Which share of Na replaced by Li gives NaH2N (Fddd) a band gap of 1.87 eV, within 0.07 eV? Runs with PBEsol in the unnamed plane-wave code settle it. The available settings are 0, 25, 50, 75 and 100 %, and no others can be run.

At 75 % the result is 2.59 eV. The result is too high, and a single run cannot tell which way to move. At 25 % it is 2.04 eV. By a straight line through the last two points, the target lies at about 10 %. 0 % is the nearest setting and gives 1.85 eV. Close enough to the target. Search finished after three runs.

The runs, in the order in which they were carried out, are as follows.

| share replaced (%) | band gap (eV) |
|---|---|
| 75 | 2.59 |
| 25 | 2.04 |
| 0 | 1.85 |